Among 10 tin-doped crystals, we look for one with a change in volume per atom of -1.0 %, to within 0.1 %. Each candidate is calculated in turn, with r2SCAN+D3(BJ) in the unnamed code. We start from known values. Earlier calculations give the following distances to the site's neighbours:

| candidate | crystal structure | defect | mean distance to neighbours (Å) |
|---|---|---|---|
| GaCd2AgTe4 | I-42m | Sn-doped, cell of 32 atoms | 2.897 |
| Al4As3P | Amm2 | Sn-doped, cell of 64 atoms | 2.585 |
| AlGa2InO6 | R3 | Sn-doped, cell of 40 atoms | 2.127 |
| Ti2GaC | P6_3/mmc | Sn-doped, cell of 32 atoms | 2.960 |
| Ba2MgGa7 | P-4m2 | Sn-doped, cell of 40 atoms | 2.762 |
| SbTe | P-3m1 | Sn-doped, cell of 48 atoms | 3.109 |
| BP | wurtzite | Sn-doped, cell of 72 atoms | 2.327 |
| BaSi2 | P4_332 | Sn-doped, cell of 48 atoms | 2.641 |
| ZnO | wurtzite | Sn-doped, cell of 36 atoms | 2.176 |
| GeBiTe3 | P-31m | Sn-doped, cell of 30 atoms | 3.121 |

We can use a trend from earlier results. For tin-doped crystals, the change in volume per atom is mostly smaller where the distance to the site's neighbours is larger.

1. First up is Sn-doped ZnO, with a change in volume per atom of 2.6 %.
2. The value is too high. Going to a larger distance to the site's neighbours, the next candidate is Sn-doped GaCd2AgTe4 at 2.897 Å, giving 2.1 %.
3. Since the result is above the target, we pick Sn-doped SbTe, with a larger distance to the site's neighbours of 3.109 Å. Result: -0.6 %.
4. Too high, so we move to a larger distance to the site's neighbours and try Sn-doped GeBiTe3 (3.121 Å), which gives -1.8 %.

Let's close this search. Our rule and the runs so far tell us the right crystal should sit between 3.109 Å and 3.121 Å in distance to the site's neighbours. There is no remaining candidate in that interval. Of everything we computed, Sn-doped SbTe came closest, with -0.6 %.